Choosing from crystals of 5 elements on the basis of effective electron mass

Among 12 crystals of 5 elements, one is sought whose effective electron mass lies within 0.02 mₑ of 0.76 mₑ. The effective electron mass is obtained candidate by candidate from PBEsol calculations in GPAW. Earlier calculations give the band gap of every candidate, as set out in the following table.

```
candidate	structure	band gap (eV)
Mg3Cd4HgSe4S4	P3m1	1.2
MgZnCd2Te3S	P1	1.1
RbPTeH2O3	Cm	2.9
ZrZnCu2Se3S	P1	0.8
GaAg2BSe2S2	C2	1.1
SrCaTaAlO6	F-43m	3.6
CsRbLiInCl6	F-43m	2.9
ZrSiGePbO8	P2	1.6
CsRbAgBiCl6	F-43m	1.5
Hg3Pb3TeSe2S3	P31m	0.4
Mg2ZnCdS2O2	Pm	1.2
Na2MgSnSe3S	Cm	1.0
```

For crystals of 5 elements, earlier calculations indicate that the effective electron mass is mostly larger where the band gap is larger. The selection of candidates follows this trend. For RbPTeH2O3, the first candidate, the effective electron mass comes out at 0.58 mₑ. The value lies below the target, so SrCaTaAlO6, whose band gap of 3.6 eV is larger, is calculated next, giving 0.75 mₑ. The target is met by SrCaTaAlO6, at 0.75 mₑ, after two runs.